A worked example: the density of InNi2Sb (P2_1) as a function of the pressure

The task: find the pressure at which InNi2Sb (P2_1) has a density of 10.01 g/cm³, give or take 0.04 g/cm³. Calculations with LDA, run in CP2K, will answer it. In this tutorial, the only settings we can run are 0, 3, 6, 9 and 12 GPa.

Starting at 3 GPa, the result is 9.61 g/cm³. So far the value is too low. Since pressure raises the density, the next setting should lie on the side this points to, so we try 9 GPa. It gives 9.99 g/cm³. This result is close enough to the target of 10.01 g/cm³, and the search stops here after two runs.